Which of these 10 crystals that contain arsenic reaches a minimum direct gap of 3.533 eV, within 0.100 eV? We find out by running WC in GPAW 26.7.0 on one candidate after another. Before these calculations, the crystal structures were relaxed with a different method, r2SCAN. Each candidate's mean atomic mass is known in advance, and the table lists it.

```
candidate    structure  mean atomic mass (u)
Ga3As2P           Imm2                 65.00
MgSnAsP     I2_12_12_1                 62.23
Mg2As2O7          C2/m                 28.22
GaIn2AsP2         Imm2                 72.71
Ba3AsPO8           R3m                 49.68
GaAs       zinc blende                 72.32
AlGaInAs3           Cm                 72.72
Ga3AsN2         Cmc2_1                 52.02
Ga2InAs2P         Imm2                 72.51
CoAsS            P2_13                 55.30
```

Earlier results give a guide for crystals that contain arsenic: when the mean atomic mass is higher, the minimum direct gap is mostly smaller.

1. We begin with MgSnAsP, which gives 0.820 eV.
2. The value is too low. Going to a lower mean atomic mass, the next candidate is Mg2As2O7 at 28.22 u, giving 3.484 eV.

That is within the tolerance, so the search is over.